# Target band gap for Al4AsP3 (R3m): search over strain along [1-100] under uniaxial stress

At which strain along [1-100] under uniaxial stress does the band gap of Al4AsP3 (R3m) come to 1.23 eV, within 0.02 eV? Calculations with PBE in VASP are used to answer this. Calculations are available only at the following settings: -3, -2, -1 and 0 %.

A first calculation at 0 % gives 1.35 eV. The first run used the extreme setting at one end of the available range, and its value was already too high. Only settings on one side of it could therefore bring the value down, and the next run used -2 %, which gave 1.11 eV.

Linear estimation from the last two runs places the target near -1.0 %. The closest available setting, -1 %, gives 1.23 eV. The result agrees with the target of 1.23 eV within the tolerance, so no further runs were made.

The runs described above are given in the table below in chronological order.

```json
[
  {"strain (%)": 0, "band gap (eV)": 1.35},
  {"strain (%)": -2, "band gap (eV)": 1.11},
  {"strain (%)": -1, "band gap (eV)": 1.23}
]
```